We look for the thickness of a film with (110) faces at which TaAlCo2 (P4/mmm) has a work function of 4.17 eV (to within 0.01 eV), using PBE in SIESTA. The geometries used here come from earlier relaxations with PBEsol. Runs can be performed at 3.9, 5.9, 7.9 and 9.8 Å, but not at any intermediate setting.

We start at 3.9 Å, which gives 4.00 eV. A value that is too low at an end setting leaves only one direction open. Moving that way, we try 7.9 Å next and find 4.17 eV. This lies within the tolerance, which completes the search.